Which of 10 crystals of space group P4/mmm has a maximum zone-centre phonon frequency without LO shift of 480.8 cm⁻¹, within 20.0 cm⁻¹? To answer this, we calculate the maximum zone-centre phonon frequency without LO shift with PBEsol in VASP 6.6.1, one candidate at a time.

We begin with what is already known. Earlier calculations provide the volume per atom for every candidate, and these values are collected here.

```json
[
  {"candidate": "LiInO", "volume per atom (Å³)": 13.21},
  {"candidate": "K3I2Br", "volume per atom (Å³)": 35.47},
  {"candidate": "SrCaHf2O6", "volume per atom (Å³)": 13.57},
  {"candidate": "Mg4GeSn", "volume per atom (Å³)": 23.43},
  {"candidate": "HfTiAsC", "volume per atom (Å³)": 15.02},
  {"candidate": "LiAgSe", "volume per atom (Å³)": 22.97},
  {"candidate": "Sr2NbGaO6", "volume per atom (Å³)": 12.39},
  {"candidate": "Ga2NiPt", "volume per atom (Å³)": 13.30},
  {"candidate": "HgPbTe2", "volume per atom (Å³)": 30.33},
  {"candidate": "BaPd2P2", "volume per atom (Å³)": 19.93}
]
```

In earlier results for crystals of space group P4/mmm, the volume per atom and the maximum zone-centre phonon frequency without LO shift have mostly moved in opposite directions, so that a larger volume per atom usually means a lower maximum zone-centre phonon frequency without LO shift. We follow this pattern when choosing the next candidate.

The search starts with BaPd2P2, which gives 325.1 cm⁻¹. As the value falls short of the target, a crystal with a smaller volume per atom is chosen next. This is HfTiAsC, at 15.02 Å³, and the result is 483.6 cm⁻¹. Since the result lies within the tolerance of the target, this is the crystal we were searching for.